Here the question is which of 9 films with (111) faces gives a surface energy of 2.49 J/m². A deviation of 0.06 J/m² is allowed. The surface energy is calculated candidate by candidate, using MACE-MPA-0 in MACE. The mean nearest-neighbour distance of every candidate is known from earlier calculations. Here they are.

| candidate | crystal structure | film | mean nearest-neighbour distance (Å) |
|---|---|---|---|
| Fe3Pt(111) | Cu3Au type | 8.6 Å | 2.596 |
| TmMg3(111) | Cu3Au type | 5.4 Å | 3.152 |
| Co(111) | Fd-3m | 5.6 Å | 2.338 |
| ScIn3(111) | Cu3Au type | 10.3 Å | 3.121 |
| Th3Y(111) | Cu3Au type | 8.6 Å | 3.513 |
| Fe(111) | fcc | 5.9 Å | 2.442 |
| Zr3Al(111) | Cu3Au type | 10.1 Å | 2.981 |
| Mg2Sc6O(111) | Fm-3m | 10.4 Å | 2.439 |
| Co3Au(111) | Cu3Au type | 4.2 Å | 2.457 |

The choice is guided by earlier results. In films with (111) faces, the mean nearest-neighbour distance and the surface energy mostly move in opposite directions. A larger mean nearest-neighbour distance points to a lower surface energy.

The search begins with Fe(111). The surface energy is 2.31 J/m².

The value is too low. The next crystal, Co(111), has a smaller mean nearest-neighbour distance: 2.338 Å. It gives 2.45 J/m².

This is the crystal we were looking for.